Films that contain selenium: identification of a crystal with a specified work function

Calculations with PBE in VASP were performed for one candidate at a time, to identify which of 15 films that contain selenium has a work function of 4.893 eV within 0.050 eV. For each candidate, the mean nearest-neighbour distance is available from earlier calculations and is given in the following table.

| candidate | crystal structure | film | mean nearest-neighbour distance (Å) |
|---|---|---|---|
| V3Mn3Se2O10(100) | – | 10 Å, Se at the surface | 1.9423 |
| Rb2Pd3Se4(010) | Fddd | 5.7 Å | 2.6192 |
| InSe(010) | Pnnm | 16.7 Å | 2.7102 |
| PdTeSe(010) | C2/m | 4.0 Å | 2.5201 |
| Fe2TeSe(11-20) | P-6m2 | 6.0 Å | 2.3411 |
| Nb3W3Se2O10(100) | – | 11 Å, Se at the surface | 2.0738 |
| Ta2Se(100) | P4/nmm | 6.7 Å | 2.6449 |
| Pb2SeS(11-20) | R-3m | 6.5 Å | 2.9402 |
| Pt3Te2Se4(010) | C2/m | 7.7 Å | 2.5080 |
| Ir3Te4Se2(100) | – | 10 Å, Se at the surface | 2.5751 |
| Mg3SeO2(11-20) | P-3m1 | 9.9 Å | 2.1240 |
| Pb2TeSe(11-20) | R-3m | 6.8 Å | 3.0809 |
| Fe3Sb3Se4O8(110) | – | 7 Å, Se at the surface | 2.0533 |
| CoPdSeO(11-20) | R3m | 7.9 Å | 2.0290 |
| Cu2GeSe3(010) | Imm2 | 5.9 Å | 2.3668 |

Within films that contain selenium, earlier results link a larger mean nearest-neighbour distance to a smaller work function in most cases. The candidates were chosen on this basis.

1. Starting with Pt3Te2Se4(010), the work function comes out as 4.841 eV.
2. This is below the target, so a crystal with a smaller mean nearest-neighbour distance was chosen next: Cu2GeSe3(010), whose mean nearest-neighbour distance is 2.3668 Å. It gives 4.888 eV.

This crystal is the one sought, and the search ends after two runs.